Which thickness of a film with (110) faces gives MnGa (P4/mmm) a net spin moment per atom of 1.65 μB? The tolerance is 0.01 μB. Runs with LDA in CP2K 2026.2 settle this. The structures used here come from an earlier relaxation with PBEsol. The permitted settings are 3.8, 7.6, 11.3 and 15.1 Å. Runs at other settings are not possible.

Starting at 11.3 Å gives a value of 1.41 μB. The value is too low. One run gives no direction. The second run, at 3.8 Å, yields 1.65 μB. This is close enough to the target. No further runs are needed.